Target volume per atom within a set of crystals of three elements

The aim is to find which of 15 crystals of three elements has a volume per atom of 10.867 Å³, to within 0.800 Å³. The volume per atom is calculated for one candidate at a time with r2SCAN+D3(BJ) in the unnamed plane-wave code.

Each candidate's mean atomic mass is known beforehand and is given in the table below.

| candidate | structure | mean atomic mass (u) |
|---|---|---|
| Ga2InP3 | I-4m2 | 58 |
| NbTeS | R3m | 84 |
| Bi4I3Br | Cm | 162 |
| Sc2ReO5 | P4/n | 45 |
| YAl3O6 | R3 | 27 |
| SiGe3S8 | I-42m | 42 |
| HfTiSi | R3m | 85 |
| Hf2Te3Se | Cm | 136 |
| NbMoS4 | P-6m2 | 53 |
| Sc2InN3 | P-3m1 | 41 |
| Ga3InTe4 | P3m1 | 104 |
| Ga7As6P | R3 | 69 |
| Ga2Se2S3 | C2/m | 56 |
| GaInSb2 | P-4m2 | 107 |
| TaAgO3 | Fd-3m | 67 |

Among crystals of three elements, a higher mean atomic mass has mostly gone with a larger volume per atom in earlier results. This trend is used to choose which candidate to try.

1. The search starts with HfTiSi, which gives 18.743 Å³.
2. Since the result is above the target, Sc2ReO5 is chosen next for its lower mean atomic mass of 45 u. Its result is 10.913 Å³.

That matches the target of 10.867 Å³ to within tolerance, so this crystal is the one sought, found after two runs.